# Searching crystals of space group R3m for a wanted value of Fermi velocity

The exercise asked which of 13 crystals of space group R3m had a Fermi velocity of 3.25 ×10⁵ m/s, within 0.10 ×10⁵ m/s. The Fermi velocity was calculated with WC in SIESTA, one candidate at a time. We took the crystal structures as previously relaxed with r2SCAN. The table below listed the candidates with their mean atomic mass, which was known before the search began.

```
candidate  mean atomic mass (u)
GePb2C                      125
Nb2AlC                       56
HfTaSiC                     100
NbVCN                        42
WSiC2                        59
NbSiC2                       36
TaAlSiC                      62
V2AlC                        35
ZrMoCN                       53
NbVSiN                       46
FeNi2Pd                      70
LaLuBiP                     138
Ta2AlC                      100
```

The choice was guided by earlier results for crystals of space group R3m: among them, a higher mean atomic mass mostly came with a higher Fermi velocity.

For the first candidate, ZrMoCN, the calculation gave 4.85 ×10⁵ m/s. Since the last result was too high, a candidate with a lower mean atomic mass was taken. For V2AlC (35 u), 3.23 ×10⁵ m/s was obtained. The value was close enough to 3.25 ×10⁵ m/s, and the search stopped with this crystal.